Among 9 crystals with the antifluorite structure, one with a band gap of 3.174 eV (tolerance 0.100 eV) is sought. The band gap is calculated candidate by candidate using r2SCAN in VASP 6.6.1. The geometries come from an earlier relaxation with PBEsol. The table below gives the known mean atomic mass of every candidate.

| candidate | mean atomic mass (u) |
|---|---|
| Cd2Pt | 139.97 |
| Ca2Pb | 95.79 |
| Ti2Ni | 51.48 |
| Na2Te | 57.86 |
| Ca2Ge | 50.93 |
| Na2O | 20.66 |
| Na2S | 26.01 |
| Na2Se | 41.65 |
| Ga2Au | 112.14 |

In earlier results for crystals with the antifluorite structure, those with a higher mean atomic mass have mostly had a smaller band gap. This trend, which holds for crystals with the antifluorite structure, is used to guide the choice.

1. Na2Te is tried first and gives 2.713 eV.
2. Since this lies below the target, the next candidate is Na2Se, with a lower mean atomic mass of 41.65 u. It gives 2.705 eV.
3. The result for Na2Se moved away from the target, against the rule of thumb, so the mean atomic mass is not all that counts. As the result is too low, the search moves to a lower mean atomic mass, choosing Na2S (26.01 u). This gives 3.129 eV.

The search is complete after three runs, as this is the crystal sought.